The question was at which thickness of a film with (100) faces the electron affinity of Al2O3 (C2/m) reached 2.78 eV, within 0.01 eV. It was answered with PBE calculations in CP2K. Structural relaxation had been done beforehand with PBEsol. Runs were available for 5.7, 11.5, 17.2 and 22.9 Å, and only for these.

At 22.9 Å, the starting point, the result was 2.54 eV. The value from the first run was too low. That run had used an extreme setting, so all remaining settings lay on one side of it, and 17.2 Å came next, giving 2.57 eV. A further step in the same direction, to 11.5 Å, gave 2.62 eV. The step had been in the right direction but too short. The next run, at 5.7 Å, went further and gave 2.78 eV. At 5.7 Å the value was 2.78 eV, close enough to 2.78 eV to end the search.